This experiment determines, with r2SCAN in VASP, the biaxial strain in the (001) plane at which ZrTiTa2N4 (Pmm2) has a mean nearest-neighbour distance within 0.002 Å of 2.198 Å. The protocol allows calculations at -2, -1, 0, +1 and +2 % and at no intermediate or further settings.

An initial run at 0 % returns 2.184 Å. The current result is too low. It is known that stretching a crystal usually moves its atoms apart, so the search moves to +1 %, where the value is 2.192 Å. The last two runs, joined by a straight line, place the target at about +1.7 %. At +2 %, the nearest setting available, the result is 2.199 Å. With this result inside the tolerance, the search is concluded.